We want to know at which biaxial strain in the (001) plane the band gap of Ga2In2SbAs3 (Pm) comes to 0.195 eV, allowing 0.005 eV either way. mBJ calculations in VASP 6.6.1 will tell us. The atomic positions and cell shapes were relaxed with PBEsol first. You can only run the calculation at the following settings: 0, +1, +2 and +3 %.

We start at 0 % and get 0.303 eV. With +2 %, the next run gives 0.231 eV. This is the only direction left, because the first run used the last setting at one end of the range and its value was too high. The linear estimate from the last two runs is about +3.0 %. Of the available settings, +3 % is nearest. It gives 0.195 eV. This meets the target: at +3 % the result is 0.195 eV, after three runs in total.

The table below lists all the runs described above, in the order in which they were made.

```
strain (%)  band gap (eV)
0                   0.303
2                   0.231
3                   0.195
```